One of 14 crystals of four elements is to be identified whose volume per atom comes to 15.00 Å³, within 0.40 Å³. The candidates are calculated in turn with PBE+U in VASP.

For all candidates the mean atomic mass is available in advance. It is listed below.

| candidate | mean atomic mass (u) |
|---|---|
| Na2V2ZnO7 (P-42_1m) | 27.1 |
| Cr2Fe2NiO8 (Cmce) | 31.0 |
| Mn4InFeO7 (P6_3/mmc) | 38.6 |
| Ca2VFeO6 (C2/m) | 28.3 |
| Fe2Co2Bi2O9 (P2_1/c) | 52.8 |
| RbGd2CuS4 (Cmcm) | 74.0 |
| Rb2K4V2O7 (Pc) | 36.1 |
| PrEu2AlO5 (Cmc2_1) | 61.3 |
| Sr2CoB6O12 (R-3) | 23.4 |
| V2Cu2PtO7 (Imma) | 44.7 |
| MgVCuF6 (P-31c) | 28.1 |
| Ti2MnCrO6 (P1) | 29.9 |
| Mn2TlMo4O17 (P-3m1) | 40.4 |
| RbZrFeF7 (Cmcm) | 36.6 |

In earlier results for crystals of four elements, the mean atomic mass and the volume per atom mostly rise together, a higher mean atomic mass corresponding to a larger volume per atom. This trend directs the search.

The first candidate is Ca2VFeO6, whose volume per atom comes out as 11.27 Å³.

The value lies below the target. Choosing a higher mean atomic mass, the next candidate is V2Cu2PtO7 at 44.7 u, giving 14.99 Å³.

The crystal thus meets the target of 15.00 Å³, and no further candidate is examined.